The question is which shear strain between [001] and [110] brings the minimum direct gap of AlAs (zinc blende) to 3.509 eV, within 0.020 eV. Runs with rMGGAC in VASP are used to find it. Before these calculations, all structures were relaxed with r2SCAN. The calculations are available only at the following settings: 0, +1.2, +2.4 and +3.6 %.

Starting at 0 %, the calculation returns 3.683 eV. The first run was made at an extreme setting. Its result was too high. This left only the settings on one side as candidates. The next choice was +1.2 %, which gave 3.623 eV. A linear estimate puts the target at roughly +3.5 %. The nearest setting, +3.6 %, gives 3.451 eV. A linear estimate from the last two results points to about +2.8 %. The run at +2.4 %, the closest available setting, gives 3.545 eV. The target of 3.509 eV lies between the results for +2.4 % and +3.6 %. These two settings are neighbours among those available. Neither result lies within the tolerance. The closer of the two is +2.4 %, with 3.545 eV. A straight line between the two results reaches the target at about +2.9 %.